The question is which of 10 films that contain indium has a surface energy of 0.9 J/m², within 0.1 J/m². The surface energy is calculated for one candidate at a time with PBE in CP2K.

Earlier calculations provide the mean nearest-neighbour distance for all candidates, listed here.

| candidate | crystal structure | film | mean nearest-neighbour distance (Å) |
|---|---|---|---|
| AgInTe2(110) | I-42d | 4.6 Å | 2.76 |
| ScInN2(110) | P4/mmm | 4.6 Å | 2.20 |
| InSn2(001) | P2_1 | 9.0 Å | 2.98 |
| GaInSbAs(010) | Pmm2 | 11.0 Å | 2.64 |
| InAgO2(10-10) | R-3m | 4.8 Å | 2.08 |
| InAs(110) | zinc blende | 6.6 Å | 2.68 |
| GaInAsP(11-20) | P3m1 | 8.1 Å | 2.46 |
| In2PN(11-20) | P3m1 | 3.9 Å | 2.19 |
| GaInSbP(11-20) | R3m | 6.4 Å | 2.55 |
| GaIn2As2P(11-20) | P3m1 | 6.3 Å | 2.52 |

Earlier results for films that contain indium show that those with a larger mean nearest-neighbour distance mostly have a lower surface energy. This guides the choice of the next candidate.

1. I start with GaIn2As2P(11-20), which gives 0.5 J/m².
2. Since the value is too low, a smaller mean nearest-neighbour distance is needed. ScInN2(110) has 2.20 Å and gives 0.9 J/m².

So this is the crystal that fits the target of 0.9 J/m². The search ends after two runs.